Matching a required transverse speed of sound among crystals that contain tellurium

Among 12 crystals that contain tellurium, one with a transverse speed of sound of 1.787 km/s to within 0.030 km/s is sought. Each candidate in turn is calculated with PET-OMAD-S in UPET. The following table gives the known mean atomic mass of every candidate.

| candidate | structure | mean atomic mass (u) |
|---|---|---|
| SrCa3Te4 | Pm-3m | 89.8 |
| HgCdTe2 | P6_3mc | 142.1 |
| Zn6Te3Se2S | P3m1 | 80.4 |
| Zn3CdTeSe2S | Cm | 78.3 |
| SnPb3Te3Se | P4/mmm | 150.3 |
| CdPb2TeSe2 | Immm | 135.4 |
| Cu2HgGeTeSeS2 | Cm | 83.9 |
| TaNbTe8 | P422 | 129.5 |
| CdAg2SnTe3S | Cc | 107.7 |
| MgZnBeTe3 | P3m1 | 80.2 |
| Zn3Hg3TeS5 | P3m1 | 90.5 |
| In3Te2S | P-3m1 | 105.3 |

For crystals that contain tellurium, previous results indicate that the transverse speed of sound is mostly lower where the mean atomic mass is higher. The search uses this to select candidates. First, In3Te2S is calculated. Its transverse speed of sound comes out as 1.614 km/s. Too low a result calls for a lower mean atomic mass. The choice falls on Zn3Hg3TeS5, whose mean atomic mass is 90.5 u, and it gives 1.775 km/s. With this result the search is complete after two runs, and this crystal is the one sought.